The aim here is to find the pressure at which the lattice parameter b of LiH3CO3 (Pna2_1) reaches 5.778 Å within 0.030 Å, using PET-OMat-S+D3(BJ) calculations in UPET. Runs are available at 0, 1, 2 and 4 GPa and at no other settings, which means the setting in question can only be one of these.

The first run, at 0 GPa, gives 6.369 Å. It is known that pressure usually shortens the lattice parameters. With the current value too high, this pointed the search toward 2 GPa, and the run there gave 6.021 Å. A straight line through the last two runs reaches the target at about 3.4 GPa, so the nearest available setting, 4 GPa, is taken next and gives 5.778 Å. Since the value is within the tolerance, the search ends at this run, having used three runs in total.